The aim was to find the thickness of a film with (001) faces at which NiSi (P2_13) has a surface energy of 0.866 J/m², to within 0.006 J/m², using PBE calculations in the unnamed plane-wave code. The available runs are restricted to 4.5, 6.8, 9 and 11.3 Å, and intermediate settings were not computed.

A first calculation at 11.3 Å yields 0.803 J/m².

With the first run at an extreme setting giving too low a value, there was only one way to go, and 6.8 Å was run next, giving 0.862 J/m².

The target, 0.866 J/m², is thus reached within the tolerance after two runs, and the search ends.